The target is a minimum optical phonon frequency of 107 cm⁻¹, within 3 cm⁻¹, among 11 crystals with the Heusler structure. Each candidate is calculated in turn with EAM, using LAMMPS 22 Jul 2025. Each candidate's volume per atom, taken from earlier calculations, is shown in the following table.

```
candidate  volume per atom (Å³)
Al2NiPt                   13.76
CoAg2Pb                   18.79
TaFe2W                    13.68
FePd2Pt                   13.69
FeCoNi2                   11.29
CoCuAg2                   14.50
FeNi2Pt                   11.51
CuAgPt2                   14.39
AlCu2Pt                   12.81
FeCoPd2                   13.10
AlNi2W                    13.71
```

Among crystals with the Heusler structure, a larger volume per atom has mostly gone with a lower minimum optical phonon frequency in earlier results, and the search uses this to choose.

For Al2NiPt, the first candidate, the calculation gives 128 cm⁻¹. With the result too high, CoCuAg2 is chosen for its larger volume per atom of 14.50 Å³. It returns 145 cm⁻¹. The result for CoCuAg2 moved away from the target, against the rule of thumb, so the volume per atom is not all that counts. Since the result exceeds the target, CoAg2Pb follows, its volume per atom being larger at 18.79 Å³. The result is 106 cm⁻¹. This is the crystal the search was looking for, found after three runs.